Here is the question. Which of these 14 crystals of three elements has a minimum direct gap of 2.30 eV, within 0.07 eV? We calculate the minimum direct gap one candidate at a time, with rev-vdW-DF2 in VASP.

First, the known values. Earlier calculations give each candidate's volume per atom, as listed here.

```
candidate  structure  volume per atom (Å³)
MoTeSe            Pm                  23.0
Mo2SeS3         P3m1                  18.2
Pb2TeSe       P2_1/m                  31.9
MgGe2O3         P4mm                  15.2
Bi2TeS2       I4_1md                  31.7
Al2TeSe          R3m                  28.2
CaSn2O3       P4/nmm                  16.9
Ge7SnSe8          Cm                  24.0
GaInSe2       P6_3mc                  27.4
CrMoSe4        P-6m2                  19.7
AlBN2           Pmma                  11.7
MgPbSe2          R3m                  29.1
Zn4Te3Se        P4mm                  26.1
AlB2N3      P6_3/mmc                  11.3
```

Among crystals of three elements, earlier results link the two properties. A larger volume per atom mostly comes with a smaller minimum direct gap. That guides the next choice.

Take CaSn2O3 first. It gives 1.59 eV. The value is below the target. Next comes a crystal with a smaller volume per atom: AlB2N3, at 11.3 Å³. Its result is 2.33 eV. This is close enough to 2.30 eV. So this crystal is the one we wanted.